## Finding the biaxial strain in the (110) plane that gives Ga2HgSe4 (I-4) a chosen minimum direct gap

Calculations with r2SCAN in VASP 6.6.1 are used to find the biaxial strain in the (110) plane at which the minimum direct gap of Ga2HgSe4 (I-4) comes to 1.32 eV, within 0.01 eV. Only the settings -3, -2, -1 and 0 % are available for runs.

The search starts at -3 %, with a result of 1.26 eV.

A result below the target from the first run, made at an extreme setting, leaves only one side of the range to explore. The search therefore moves to -2 %, where the value is 1.32 eV.

This is close enough to the target to fall within the tolerance, and the search finishes with two runs.